Shear strain between [1-100] and [0001] needed for a chosen band gap in GeSnTeS (R3m)

We look for the shear strain between [1-100] and [0001] at which GeSnTeS (R3m) has a band gap of 0.426 eV, within 0.006 eV. The runs use r2SCAN+rVV10 in VASP 6.6.1. The search is limited to 0, +1.12, +2.25 and +3.38 %. Runs at other settings are not possible.

Starting at 0 % yields 0.458 eV. The first run used an end setting and gave a value that was too high. Only settings on one side remain. The next is +2.25 %, which gives 0.385 eV. A straight line through the last two runs reaches the target near +1.0 %. The closest available setting is +1.12 %, which gives 0.422 eV. So +1.12 % is the answer, with 0.422 eV. That took three runs.